Question: which of 14 crystals of space group P-4m2 has an elastic constant C11 of 61.9 GPa, within 5.0 GPa? The elastic constant C11 is calculated with PBEsol in GPAW, one candidate at a time. Earlier calculations give the mean nearest-neighbour distance of each candidate:

| candidate | mean nearest-neighbour distance (Å) |
|---|---|
| ZnBeS2 | 2.1728 |
| AlBAs2 | 2.2154 |
| Si7C | 2.2137 |
| GePbC2 | 2.0770 |
| ZnCdTe2 | 2.6782 |
| InAgSe2 | 2.6012 |
| In3CuP2Te2 | 2.5511 |
| In3AuP2Te2 | 2.6145 |
| MgCdTe2 | 2.7888 |
| Zn2TeSe | 2.5026 |
| AlIn5P6 | 2.5008 |
| GaAlAs2 | 2.4605 |
| Si7Ge | 2.3629 |
| HgCdTe2 | 2.8074 |

Among crystals of space group P-4m2, those whose mean nearest-neighbour distance is larger have mostly shown a lower elastic constant C11 in earlier results. The search uses this as a guide.

Starting with ZnCdTe2, the calculated elastic constant C11 is 74.9 GPa. The result is too high. Next comes MgCdTe2, whose mean nearest-neighbour distance is larger (2.7888 Å). It gives 60.6 GPa. MgCdTe2 meets the target with 60.6 GPa, after two runs.